### Tuning the mean nearest-neighbour distance of Ge3TeSeS (Cm) by shear strain between [010] and [001]

Calculations with PBE in CP2K are used to find the shear strain between [010] and [001] at which Ge3TeSeS (Cm) attains a mean nearest-neighbour distance of 2.6099 Å, to within 0.0020 Å. Calculations are available only at the settings 0, +2.25, +4.5 and +6.75 %.

At 0 %, the initial run gives 2.6237 Å. The value from the first run, made at the end of the available range, is too high. The search accordingly moves to the settings that remain on one side, beginning with +4.5 %, which gives 2.6062 Å. Since the results at 0 % and +4.5 % bracket the target, +2.25 % is chosen next. The run gives 2.6145 Å. The search ends without a setting that satisfies the tolerance. The results for +2.25 % and +4.5 %, adjacent among the available settings, bracket the target of 2.6099 Å without falling within the tolerance of it. The closest result is 2.6062 Å, obtained with +4.5 %. A straight line between the two results meets the target near +3.5 %.